# Selecting from sheets that contain selenium by interlayer binding energy

The task: find one of 15 sheets that contain selenium whose interlayer binding energy is 0.523 J/m², within 0.010 J/m². We calculate candidates one by one with PBE+D3(BJ) in GPAW 26.7.0. Here is the layer spacing of each candidate, as known from earlier calculations.

\begin{tabular}{lrr}
\hline
candidate & form & layer spacing (Å) \\
\hline
ScSbTe2Se & turned 180°, Te over Se & 9.94 \\
Al2TeSe & parallel, Se over Al & 8.32 \\
TiTeSe & parallel, Se over Ti & 6.50 \\
GeSeS & parallel, Se over Ge & 6.00 \\
PtSe2 & parallel, Se over Se & 6.17 \\
WTeSe & turned 180°, Te over a hollow & 6.77 \\
SnSe2 & parallel, Se over Sn & 6.23 \\
BiSbSe3 & parallel, Se over Se & 10.46 \\
SbAsTeSe2 & parallel, Se over Se & 10.42 \\
VTeSe & turned 180°, Se over a hollow & 6.29 \\
Sb2Te2Se & turned 180°, Se over Te & 10.90 \\
In2TeSe & parallel, Se over Te & 9.35 \\
InSe & turned 180°, Se over Se & 9.09 \\
ZrSeS & turned 180°, Se over Zr & 5.99 \\
ZrTeSe & turned 180°, Te over Zr & 6.67 \\
\hline
\end{tabular}

The choice follows a trend from earlier results for sheets that contain selenium: a larger layer spacing mostly comes with a lower interlayer binding energy.

The first candidate is VTeSe. Its interlayer binding energy comes out as 0.593 J/m².

This is too high. So we pick a crystal with a larger layer spacing: WTeSe, with 6.77 Å. It gives 0.520 J/m².

This is the crystal we are looking for, so the search ends.